## Finding the biaxial strain in the (001) plane at which Ta (bcc) reaches the wanted Drude plasma energy

I wanted to find the biaxial strain in the (001) plane at which Ta (bcc) has a Drude plasma energy of 9.142 eV (tolerance 0.007 eV), so I ran SIESTA 5.4.2 with PBEsol at several settings. Runs are possible only at -0.5, 0, +0.5 and +1 %.

I started at -0.5 % and got 9.195 eV.

The value from my first run was too high, and that run had used the last setting available in that direction. That left one side only, so I tried +0.5 % and got 9.104 eV.

From a linear estimate based on the last two results, the target should lie near +0.08 %. I ran the closest available setting, 0 %, and got 9.142 eV.

That falls within the tolerance, so I did not need further runs. It took three runs in all.

For reference, this table lists every run from above in the order it was made.

| strain (%) | Drude plasma energy (eV) |
|---|---|
| -0.5 | 9.195 |
| 0.5 | 9.104 |
| 0 | 9.142 |